Calculations with HSEsol in VASP are used, one candidate at a time, to find which of 11 sheets that contain sulfur has an electron affinity of 5.26 eV to within 0.06 eV. Structural relaxation had already been done with PBE+D3(BJ), and the calculations use those structures.

The table below lists the band gap of each candidate, taken from earlier calculations.

```
candidate                         form  band gap (eV)
SnSeS                         2 layers            1.4
ScInS3                    single layer            1.5
Sb2S3                         2 layers            0.8
SnS2                parallel, S over S            2.2
WS2                       single layer            2.4
ZrS2             turned 180°, S over S            1.7
In2S3      parallel, S over a deeper S            1.5
PtS2                      single layer            2.7
ZrSnS4                        2 layers            0.9
InS                           2 layers            2.2
ScBiS3                    single layer            2.8
```

The choice of the next candidate draws on earlier results for sheets that contain sulfur: there, a larger band gap mostly accompanies a smaller electron affinity.

Starting with InS, the calculation gives 4.46 eV. With the value too low, ScInS3 follows, having a smaller band gap of 1.5 eV. It gives 5.66 eV. Drawing a straight line through the last two results places the target near a band gap of 1.7 eV. The closest remaining candidate is ZrS2, with 1.7 eV, which yields 5.28 eV. This crystal is therefore the one that was sought.